Which pressure gives ZrSe2 (CdI2 type) a lattice parameter c of 5.90 Å? The tolerance is 0.01 Å. Runs with PBE+D3(BJ) in VASP settle this. The permitted settings are 0, 1.5, 3 and 4.5 GPa. Runs at other settings are not possible.

The first run, at 0 GPa, gives 6.03 Å. The result up to now is too high. The relevant fact is that pressure usually shortens the lattice parameters. This points toward 3 GPa. At 3 GPa the value is 5.83 Å. A straight line through the last two runs reaches the target at about 1.9 GPa. The nearest available setting is 1.5 GPa. It gives 5.90 Å. The result matches the target of 5.90 Å within the tolerance. The search stops after three runs.

The runs are summarized below. The rows follow the sequence of calculations.

| pressure (GPa) | c (Å) |
|---|---|
| 0 | 6.03 |
| 3 | 5.83 |
| 1.5 | 5.90 |